We search 10 sheets that contain tin for an electron affinity of 3.55 eV, with a tolerance of 0.07 eV, calculating one candidate at a time with r2SCAN in VASP. The crystal structures had been relaxed with rev-vdW-DF2 before these calculations were carried out. Earlier calculations have already provided the band gap for all the candidates, which are listed here.

```
candidate,form,band gap (eV)
GeSnS3,single layer,2.12
GeSnSb4Te8,single layer,0.69
CdSnP2S6,2 layers,1.90
SnPbO2,single layer,2.97
HfSnO3,2 layers,2.91
SnSe,4 layers,0.95
Sn2SeS,single layer,1.46
SnO,2 layers,2.42
PtSnP2Se6,2 layers,0.95
SnSb2Te4,2 layers,0.46
```

Among sheets that contain tin, a larger band gap has mostly gone with a smaller electron affinity in earlier results. This helps us decide which candidate to try.

The search begins with GeSnSb4Te8, for which the result is 4.12 eV.

The result is above the target, so we move to a crystal with a larger band gap. We choose SnSe (0.95 eV), which gives 3.60 eV.

As this falls within the tolerance, the search ends with this crystal, after two runs in total.